We search 13 crystals of space group Pmm2 for one with a band gap of 2.47 eV, within 0.20 eV. Each candidate is calculated in turn with HSEsol in VASP. Structure relaxation had been done separately, with PBEsol. For guidance, the table below gives the known mean atomic mass of each candidate.

```
candidate   mean atomic mass (u)
Sc3AlIn2N6                 39.63
CuAsPI                     74.09
MgHgTeSe                  107.87
AuAsPI                    107.44
KYSO                       44.02
VAuSeO                     85.72
HfTiPb2O6                  73.68
Ga2In2AsP3                 67.12
AgAsPI                     85.17
Sr2HfTiO6                  49.76
Mg2ZrTiO6                  28.37
AlInSbP                    73.63
VAgSeO                     63.45
```

Earlier work on crystals of space group Pmm2 shows that their band gaps mostly fall as their mean atomic masses grow, so the mean atomic mass of a candidate is a fair guide to its band gap. For AlInSbP, the first candidate, the band gap is 0.87 eV. The result is below the target. Next is KYSO, with a lower mean atomic mass of 44.02 u, which gives 2.55 eV. This crystal is the one we were looking for.